### Screening crystals that contain potassium by band gap

Which of 8 crystals that contain potassium reaches a band gap of 1.2 eV, within 0.2 eV, is settled by calculation. With MS2 in GPAW 26.7.0, the candidates are treated one at a time. The mean atomic mass is already known for all candidates. It is listed in the following table.

```
candidate         structure  mean atomic mass (u)
KNbO3                   R3m                 36.00
K2TaCl6               Fm-3m                 52.43
KZnF3      cubic perovskite                 32.29
KSnSb                P6_3mc                 93.19
KSnAs                P6_3mc                 77.58
K2Te           antifluorite                 68.60
CsKCl2                 R-3m                 60.73
KClO3                   R3m                 24.51
```

Earlier results for crystals that contain potassium show that those with a higher mean atomic mass mostly have a smaller band gap. This guides the choice of the next candidate.

The search starts with KClO3. Its band gap is 5.6 eV. Too high. Following the rule of thumb, we choose K2Te, whose mean atomic mass of 68.60 u is higher, and find 2.7 eV. Joining the last two results by a straight line, we expect the target at a mean atomic mass of about 91.41 u. Among those left, KSnSb (93.19 u) is nearest and gives 0.6 eV. Since the value is too low, the next candidate is KSnAs, with a lower mean atomic mass of 77.58 u. Its result is 0.8 eV. After four runs, the search stops here with nothing found. Read together with the rule that guided the choice of candidates, the results place the mean atomic mass of the wanted crystal between 68.60 u and 77.58 u. No candidate that remains untried has a mean atomic mass in that interval, and the nearest value obtained was 0.8 eV, for KSnAs.